## LaYAu2Bi4 (P4mm): matching a target volume per atom through the strain along [100] under uniaxial stress

In this example we wanted to know at which strain along [100] under uniaxial stress the volume per atom of LaYAu2Bi4 (P4mm) reached 27.682 Å³, within 0.010 Å³. We answered this with PET-OMat-S calculations in UPET 0.3.1. We restricted ourselves to -2, -1, 0, +1 and +2 %, because no calculations could be carried out at any other setting.

The first run, at 0 %, gave 27.601 Å³. We were too low at this stage. Since stretching a crystal usually gives it more volume, we moved to +2 %, on the side that should correct this. That run gave 27.754 Å³. A straight line through the last two runs reached the target at about +1.1 %. The nearest setting available was +1 %, which gave 27.681 Å³. The value lay within the tolerance, and the search was complete after three runs.